# Searching crystals of the CsCl type that contain silicon for a given formation energy

This search looks for a crystal with a formation energy of -0.2112 eV/atom, within 0.0200 eV/atom, among 9 crystals of the CsCl type that contain silicon. The formation energy is calculated with PET-OMat-S in UPET 0.3.1, one candidate at a time. Each candidate has a mean nearest-neighbour distance from earlier calculations. These values are collected in the following table.

| candidate | mean nearest-neighbour distance (Å) |
|---|---|
| PtSi | 2.6629 |
| TaSi | 2.7308 |
| SiSn | 3.0352 |
| MoSi | 2.6368 |
| RuSi | 2.5426 |
| FeSi | 2.3860 |
| PdSi | 2.6459 |
| NiSi | 2.4446 |
| CoSi | 2.4119 |

For crystals of the CsCl type that contain silicon, earlier results show a trend. Where the mean nearest-neighbour distance is larger, the formation energy is mostly higher. The choice of candidates follows this trend.

The first candidate is SiSn. Its formation energy comes out as 0.4934 eV/atom. Since the value is too high, the next crystal needs a smaller mean nearest-neighbour distance. PdSi has a mean nearest-neighbour distance of 2.6459 Å. Its calculated value is -0.2818 eV/atom. Fitting a straight line to the last two results gives a mean nearest-neighbour distance of about 2.6814 Å. Of the candidates left, PtSi is closest, with 2.6629 Å. It yields -0.2128 eV/atom. This crystal is the one that was looked for. The search ends here.